Tuning the Fermi velocity of SiSnPbC (Pmm2) through the strain along [010] under uniaxial stress

Which strain along [010] under uniaxial stress brings the Fermi velocity of SiSnPbC (Pmm2) to 8.53 ×10⁵ m/s, give or take 0.03 ×10⁵ m/s? The answer comes from LDA calculations in GPAW 26.7.0. All structures were first relaxed with rev-vdW-DF2, and these relaxed structures were used here. Results are available for -2, -1, 0, +1 and +2 %, and nowhere in between.

The first run, at 0 %, gives 8.80 ×10⁵ m/s.

The value is above the target. With only one run, the direction is not yet known, so -1 % is tried next and gives 8.92 ×10⁵ m/s.

A straight line through the last two runs reaches the target at about +2.3 %. The nearest available setting is +2 %, which gives 8.52 ×10⁵ m/s.

This is within the tolerance, so the search ends here.

All runs from the description above are collected here in the order of execution.

| strain (%) | mean Fermi velocity (×10⁵ m/s) |
|---|---|
| 0 | 8.80 |
| -1 | 8.92 |
| 2 | 8.52 |